Question: at which biaxial strain in the (001) plane does the density of ScGaN2 (P4/mmm) reach 5.40 g/cm³, within 0.01 g/cm³? Answered by calculations with PBE in ABINIT. Runs can be set up at 0, +1.5, +3 and +4.5 %. Intermediate settings are not possible.

First run at 0 %: 5.50 g/cm³. Value too high at this point. Because stretching a crystal usually lowers its density, the correction points toward +1.5 %. Run at +1.5 %: 5.40 g/cm³. That meets the target 5.40 g/cm³ within tolerance. Search stopped after two runs.